# A target density among crystals that contain selenium

The task is to pick from 9 crystals that contain selenium the one whose density is 4.97 g/cm³, to within 0.05 g/cm³. Each candidate in turn is calculated with PBE, using Quantum ESPRESSO.

We already have the mean atomic mass for all candidates. The table lists it.

```
candidate,mean atomic mass (u)
ZnBeSe2 (P3m1),58.08
Mg3Cd3Se2S4 (P3m1),58.03
Sn2SeS (Pmm2),87.11
GeSe (rock salt),75.80
Cd2BiAsSe6 (P31m),98.25
Ge3TeSeS (P3m1),76.09
Zn3TeSeS (Imm2),72.46
Cd5Te3Se2 (Cm),110.28
SnPb2SeS2 (P3m1),112.70
```

A guide for crystals that contain selenium: when the mean atomic mass is higher, the density is mostly higher. Earlier results show this.

1. Ge3TeSeS is tried first. Its density is 5.23 g/cm³.
2. Since the value is too high, the next candidate has a lower mean atomic mass. That is Zn3TeSeS, with 72.46 u. Its result is 4.97 g/cm³.

That matches the target of 4.97 g/cm³. The search ends here.